Selecting crystals that contain titanium by density

Among 9 crystals that contain titanium, the one sought has a density of 5.19 g/cm³, allowing 0.20 g/cm³. Its density is obtained candidate by candidate with LDA in GPAW 26.7.0. The mean atomic mass of each candidate is already known:

```
candidate,structure,mean atomic mass (u)
Ti3AlB,Pm-3m,36.3
TiSnPb2O6,I4/m,67.7
TiTaRuW,F-43m,128.4
TiNbB4,P6/mmm,30.7
Mg2TiSnO6,Pmm2,31.1
Ti2NbAl10W3,P4mm,63.1
ZrTiSi2,P2_1/m,48.8
ZrTiPb2O6,Amm2,64.9
Ti4AlGeC2,P-6m2,39.4
```

In earlier results for crystals that contain titanium, crystals whose mean atomic mass is higher mostly had a higher density. The search follows this rule within the family.

The search opens with ZrTiPb2O6, whose density comes out as 8.30 g/cm³. Since the result exceeds the target, Ti3AlB follows, its mean atomic mass being lower at 36.3 u. The result is 4.08 g/cm³. The last two points, taken on a straight line, suggest a mean atomic mass of about 43.8 u. The best remaining match is Ti4AlGeC2, with 39.4 u, and its result is 5.03 g/cm³. This is the crystal the search was looking for, found after three runs.